Searching crystals that contain germanium for a wanted band gap

The question is which of 10 crystals that contain germanium has a band gap of 1.9 eV, within 0.2 eV. The band gap is calculated with PBE0@PBE in GPAW, one candidate at a time. The structures used here were relaxed beforehand with PBE.

The candidates and their known mean atomic masses are as follows.

| candidate | structure | mean atomic mass (u) |
|---|---|---|
| HfSi2GeO8 | I-4m2 | 36.3 |
| ZnGeO3 | Ibam | 37.2 |
| In2SiGeO7 | Cm | 40.2 |
| Si3GeO8 | C2/m | 23.7 |
| In2GeSnO7 | Cm | 48.5 |
| SiGeO4 | P-3m1 | 27.5 |
| GePbI4 | C2/m | 131.2 |
| Ge2BiSbTe5 | Cm | 123.8 |
| Zr2HfGeS8 | P-42m | 57.5 |
| SiGe2PbS5 | Cm | 60.1 |

Earlier results for crystals that contain germanium show that those with a higher mean atomic mass mostly have a smaller band gap. I used this to choose the candidates.

1. The first candidate is SiGeO4, with a band gap of 6.4 eV.
2. Too high. I moved to a higher mean atomic mass with Ge2BiSbTe5 (123.8 u), which gives 1.4 eV.
3. The result is below the target, so I took Zr2HfGeS8, with a lower mean atomic mass of 57.5 u. It gives 2.5 eV.
4. Since the value is too high, the next choice is SiGe2PbS5, whose mean atomic mass is higher at 60.1 u. The result is 1.9 eV.

So this crystal is the one that was wanted, and no further candidates need to be checked.